The target is a lattice parameter a of 7.7101 Å for BiSCl (Pnma), with a tolerance of 0.0200 Å. The setting varied is pressure, and each point is calculated with r2SCAN+D3(BJ) in VASP 6.6.1. No settings other than 0, 1.5, 3 and 6 GPa can be run.

The search begins at 0 GPa, with a result of 7.8077 Å. The value so far is too high. Since pressure usually shortens the lattice parameters, the next run uses 3 GPa, which gives 7.6088 Å. By a linear estimate, the target lies at about 1.5 GPa. The next run uses 1.5 GPa, the nearest available, and gives 7.7022 Å. This is within the tolerance, so the search ends after three runs.